## A target minimum direct gap among films that contain gallium

The task: find one of 11 films that contain gallium whose minimum direct gap is 1.56 eV, within 0.07 eV. We calculate candidates one by one with PBEsol in Quantum ESPRESSO 7.5. We already know the mean nearest-neighbour distance of every candidate from earlier calculations. Here they are.

| candidate | crystal structure | film | mean nearest-neighbour distance (Å) |
|---|---|---|---|
| Ga2AsN(11-20) | P3m1 | 5.4 Å | 2.0359 |
| AlGa2N3(11-20) | P3m1 | 6.3 Å | 1.8579 |
| AlGa3As2P2(010) | Cm | 3.9 Å | 2.3248 |
| AlGaO3(11-20) | R-3 | 7.3 Å | 1.8458 |
| GaAlN2(11-20) | P3m1 | 6.3 Å | 1.8444 |
| GaInAs2(100) | Pmn2_1 | 6.2 Å | 2.4939 |
| Al2GaAsP2(010) | – | 12 Å, As at the surface | 2.3589 |
| GaIn2SbAs2(100) | Imm2 | 8.6 Å | 2.5445 |
| Ga5As2P3(110) | – | 10 Å, As at the surface | 2.3482 |
| Y2AlGaN4(010) | Cm | 8.7 Å | 1.9608 |
| AlGa3As3P(010) | Cm | 6.0 Å | 2.3982 |

The choice follows a trend from earlier results for films that contain gallium: a larger mean nearest-neighbour distance mostly comes with a smaller minimum direct gap. GaInAs2(100) goes first. It gives 0.46 eV. The value falls short. We choose Ga2AsN(11-20), whose mean nearest-neighbour distance of 2.0359 Å is smaller. The calculation yields 0.97 eV. Below the target. Next comes AlGaO3(11-20), with a smaller mean nearest-neighbour distance of 1.8458 Å. It gives 2.37 eV. A straight line through the last two results puts the target at a mean nearest-neighbour distance of about 1.9558 Å. Y2AlGaN4(010) comes nearest among those left, with 1.9608 Å. It gives 1.51 eV. This is within the tolerance of the target, and the search stops after four runs.